# Choosing the share of Sr replaced by Ca that gives SrO (rock salt) a target bulk modulus

Let us find the share of Sr replaced by Ca at which SrO (rock salt) reaches a bulk modulus of 94.57 GPa, to within 1.00 GPa. We try settings one at a time, calculating each with VASP at the PBEsol level. The available settings are limited to 0, 25, 50, 75 and 100 %.

Run one is at 50 % and yields 102.86 GPa. Too high so far. To see which way the value moves, we make a second run at 100 %, which gives 115.80 GPa. The last two runs define a straight line that meets the target at around 18 %. At 25 %, the closest setting, we get 98.07 GPa. A straight line through the last two runs reaches the target at about 10 %. The nearest available setting is 0 %, and it gives 93.93 GPa. This meets the target of 94.57 GPa within the tolerance, which took four runs in all.